Target: a substitution energy of 8.9 eV, within 0.2 eV. Candidates: 12 point defects in crystals that contain aluminium. Method: HSE06 in the unnamed code, one candidate per run.

Previous calculations provide the following change in volume per atom for the candidates.

```
candidate  crystal structure                      defect  change in volume (%)
Al4SeC2S                 I-4  Sb-doped, cell of 64 atoms                  0.96
Al2WMo5                P-4m2  Ti-doped, cell of 32 atoms                  0.00
ZnAl2O4               spinel   P-doped, cell of 28 atoms                  5.64
Al3Cu2                 P-3m1  Ni-doped, cell of 30 atoms                 -0.77
Al3Ni2                 P-3m1  Fe-doped, cell of 45 atoms                 -0.02
AlFeCo2              Heusler  Mn-doped, cell of 32 atoms                  1.56
AlCo2Si2               P-3m1  Zn-doped, cell of 45 atoms                  0.14
Zn2Al7                 P-31m  Ni-doped, cell of 27 atoms                 -2.20
Al                    I4/mmm   V-doped, cell of 36 atoms                 -1.08
Ti5Al2C3                R-3m  Si-doped, cell of 40 atoms                 -0.89
Sc2AlSi2              P4/mbm  Cd-doped, cell of 30 atoms                  1.16
Al6C3N2                 R-3m  Si-doped, cell of 44 atoms                  3.39
```

The search is guided by earlier results for point defects in crystals that contain aluminium, in which a larger change in volume per atom mostly came with a higher substitution energy.

Run 1: Ni-doped Al3Cu2, with a substitution energy of -1.6 eV. Since the value is below the target, the search moves to a larger change in volume per atom. Si-doped Al6C3N2, at 3.39 %, yields 5.1 eV. This is too low, so the next candidate has a larger change in volume per atom: P-doped ZnAl2O4, with 5.64 %. It gives 8.9 eV. With this result inside the tolerance, the crystal is identified and the search is complete after three runs.